Which of the crystals of space group Pmm2 that contain cobalt has the wanted minimum optical phonon frequency

The goal is to find, among 10 crystals of space group Pmm2 that contain cobalt, a crystal whose minimum optical phonon frequency is 68.5 cm⁻¹ to within 2.0 cm⁻¹. The minimum optical phonon frequency was computed with SevenNet-0 in SevenNet 0.13.0, candidate by candidate. These are the candidates, along with their mean atomic mass, which is already known:

```json
[
  {"candidate": "CoNi2Cu", "mean atomic mass (u)": 60.0},
  {"candidate": "Fe3Co4Pd4Pt", "mean atomic mass (u)": 85.3},
  {"candidate": "TiVCo2", "mean atomic mass (u)": 54.2},
  {"candidate": "FeCoNi2", "mean atomic mass (u)": 58.0},
  {"candidate": "Fe3Co4Ni4Pt", "mean atomic mass (u)": 69.4},
  {"candidate": "TiNbCo2", "mean atomic mass (u)": 64.7},
  {"candidate": "TiTaCo2", "mean atomic mass (u)": 86.7},
  {"candidate": "Fe2CoNi2Pt3", "mean atomic mass (u)": 109.2},
  {"candidate": "CoCuAuPt", "mean atomic mass (u)": 128.6},
  {"candidate": "Fe2Co2Ni3Pt", "mean atomic mass (u)": 75.1}
]
```

For crystals of space group Pmm2 that contain cobalt, earlier results suggest that those with a higher mean atomic mass mostly have a lower minimum optical phonon frequency. That helps narrow down which candidate to try.

The first candidate is TiTaCo2, and its minimum optical phonon frequency comes out at 42.9 cm⁻¹.

Too low means going to a lower mean atomic mass. For FeCoNi2 (mean atomic mass 58.0 u) the result is 80.9 cm⁻¹.

A straight line through the last two results puts the target at a mean atomic mass of about 67.4 u. Of the candidates left, Fe3Co4Ni4Pt is closest (69.4 u), and it gives 67.4 cm⁻¹.

This crystal fits 68.5 cm⁻¹, which means the search is over after three runs.